Goal: find among 12 crystals that contain tellurium one with a band gap of 1.32 eV within 0.08 eV. Candidates are calculated one after another using PBEsol+D3(BJ) in GPAW 26.7.0. Relaxation of the structures preceded these runs and used PBEsol. Already available for all candidates: the mean atomic mass.

| candidate | mean atomic mass (u) |
|---|---|
| MgCdTe2 (R3m) | 98 |
| ZnIn2Te4 (I-4) | 115 |
| Mg4TeSe3 (Cm) | 58 |
| GaAuHg2Te4 (I-4) | 147 |
| Hg5TeSe2S2 (C222) | 135 |
| Zn5TeSe4 (Imm2) | 77 |
| MgAg2SiTe4 (I-42m) | 97 |
| MgZnTe2 (R3m) | 86 |
| CdHg3Te3Se (P4/mmm) | 147 |
| ZnHg3Te4 (P-43m) | 147 |
| CaTeO4 (I4_1/a) | 39 |
| Hg10TeSe8S (Cm) | 140 |

Guide for this search: among crystals that contain tellurium, those with a higher mean atomic mass mostly have a smaller band gap. This comes from earlier results.

Candidate 1 is Hg10TeSe8S. The calculated band gap is 0.00 eV. The result is below the target. MgZnTe2 has a lower mean atomic mass (86 u) and is tried next. It gives 1.31 eV. This crystal fits. The search is complete after two runs.